Let's find which of 9 crystals that contain tin reaches a maximum zone-centre phonon frequency without LO shift of 82.4 cm⁻¹, within 10.0 cm⁻¹. The maximum zone-centre phonon frequency without LO shift of each candidate comes from PET-OMAD-S in UPET, one at a time. The table below lists the volume per atom for every candidate, taken from earlier calculations.

| candidate | structure | volume per atom (Å³) |
|---|---|---|
| SnSb | rock salt | 28.1 |
| AgPd2Sn | F-43m | 16.4 |
| LaScSn | I4/mmm | 28.4 |
| Si4Ge5Sn | Cm | 22.5 |
| SnBi | rock salt | 30.6 |
| GaIr2Sn | P-6m2 | 17.7 |
| Si5Ge5Sn2 | Cm | 23.2 |
| SnAs | rock salt | 23.3 |
| CdSnSbCl | Amm2 | 25.4 |

So for crystals that contain tin, the earlier results suggest a rule: when the volume per atom is larger, the maximum zone-centre phonon frequency without LO shift is mostly lower. We use that to pick candidates.

1. So we try SnBi first, and the maximum zone-centre phonon frequency without LO shift is 64.1 cm⁻¹.
2. Too low. We go to a smaller volume per atom and take SnSb, whose volume per atom is 28.1 Å³. That gives 82.9 cm⁻¹.

That meets the target of 82.4 cm⁻¹ within the tolerance, so this crystal is the answer. The search took two runs.